We ask at which pressure the lattice parameter c of Co2NiRuSi8 (R3m) reaches 38.07 Å, within 0.02 Å. r2SCAN calculations in VASP answer this. Calculations are available only at 0, 2.5, 5 and 7.5 GPa.

At 0 GPa, the result is 38.35 Å. So far the value is too high. The next setting is 5 GPa, chosen because pressure usually shortens the lattice parameters. It gives 38.06 Å. This value is close enough to 38.07 Å. The search is complete after two runs. An interpolation between the runs places exactly 38.07 Å at about 4.83 GPa.